Finding the pressure at which BaCa2Ti3O9 (Cmmm) reaches a wanted change in volume per atom

At which pressure does the change in volume per atom of BaCa2Ti3O9 (Cmmm) reach -0.8 %, within 0.1 %? We answer this with PBE calculations in Quantum ESPRESSO 7.5. Runs can be performed at 1.5, 3, 4.5 and 6 GPa, but not at any intermediate setting.

We start at 4.5 GPa, which gives -2.5 %. The value is below the target. A second run at 6 GPa is needed to find the direction, and gives -3.2 %. A straight line through the last two runs reaches the target at about 0.9 GPa. The nearest available setting, 1.5 GPa, gives -0.9 %. This matches the target of -0.8 % within the tolerance, so the search ends.